# TaW (Cmmm): finding the share of W replaced by Fe that gives the wanted lattice parameter b

Goal for TaW (Cmmm): find the share of W replaced by Fe that gives a lattice parameter b of 4.6132 Å, to within 0.0010 Å. Runs are done in UPET at the PET-OMat-S level. Calculations are limited to 0, 6.25, 12.5 and 25 %.

The first setting tried is 12.5 %, which gives 4.6054 Å. The value is below the target. To learn the direction, 6.25 % is tried next and gives 4.6085 Å. Right direction, too short a step. The next run at 0 % gives 4.6133 Å. That is within the tolerance of the target, so the search stops here. Between the runs, the exact value of 4.6132 Å would be hit at roughly 0.13 %.